## La3AgIr8 (R3m): the biaxial strain in the (0001) plane required for a specified density

We searched for the biaxial strain in the (0001) plane that brought the density of La3AgIr8 (R3m) to 15.81 g/cm³, within 0.02 g/cm³, using PBEsol calculations performed with the unnamed code. The grid of settings comprised -0.75, 0, +0.75 and +1.5 % only.

A first calculation was made at 0 % and gave 15.66 g/cm³. Because stretching a crystal usually lowers its density, and the result up to that point was too low, -0.75 % was chosen next. It gave 15.81 g/cm³. With this result inside the tolerance, the search ended.